This search varies the pressure for Cu2NF (P-4m2) until its mean nearest-neighbour distance comes within 0.0020 Å of 1.9144 Å. Each run uses r2SCAN+rVV10 in VASP. Runs are possible only at 0, 5, 10 and 15 GPa.

A run at 0 GPa opens the search with 1.9327 Å. With the value too high, the search turns to 10 GPa, because pressure usually brings the atoms closer together. The run gives 1.9003 Å.

By a straight line through the two latest runs, the target falls at about 5.6 GPa. The closest setting, 5 GPa, yields 1.9148 Å. This lies within the tolerance, so the search ends after three runs.

This table collects the runs described above and keeps their original order.

<table>
<tr><th>pressure (GPa)</th><th>mean nearest-neighbour distance (Å)</th></tr>
<tr><td>0</td><td>1.9327</td></tr>
<tr><td>10</td><td>1.9003</td></tr>
<tr><td>5</td><td>1.9148</td></tr>
</table>